Calculations with SevenNet-l3i5 in SevenNet were made, one candidate at a time, to find which of 12 crystals of space group R3m had a mean nearest-neighbour distance of 2.469 Å within 0.030 Å. The table below lists the known mean atomic mass of each candidate.

```
candidate    mean atomic mass (u)
TaNbCN                         75
Al8SbAs3P4                     43
ZnAl2Ga2Pt                     76
AlWMo3S8                       58
Zr2Fe2AsI                      83
AlBN2                          16
AlNiIrRu                       95
WMoN                           98
Zn3SiO5                        34
GaInP2                         62
Nb2AlCo7Mo3                    70
Ga2In2SbAs3                    89
```

Earlier results for crystals of space group R3m showed that those with a higher mean atomic mass mostly had a larger mean nearest-neighbour distance. This guided the choice of candidates.

The first candidate was GaInP2, with a mean nearest-neighbour distance of 2.430 Å.

The value was below the target. A higher mean atomic mass was needed, and Nb2AlCo7Mo3, at 70 u, gave 2.471 Å.

Its result matched 2.469 Å within the tolerance, which made it the crystal looked for.